# Finding the biaxial strain in the (0001) plane that gives AlInBiP (R3m) a chosen volume per atom

At which biaxial strain in the (0001) plane does the volume per atom of AlInBiP (R3m) reach 26.93 Å³, within 0.10 Å³? Calculations with PBEsol in VASP 6.6.1 answer this. The choice is limited to -4.5, -3, -1.5 and 0 %, since these are the only settings at which runs can be made.

At 0 %, the first run yields 28.43 Å³.

It is known that stretching a crystal usually gives it more volume. As the value obtained so far is too high, the search moves to -3 %, and the result there is 27.24 Å³.

Moving on in the same direction, the next run at -4.5 % gives 26.68 Å³.

The target of 26.93 Å³ falls between the results for -4.5 % and -3 %, which are adjacent settings, and neither result is close enough. Of the two, -4.5 % comes nearest with 26.68 Å³. Interpolating linearly, the target would be met at roughly -3.8 %.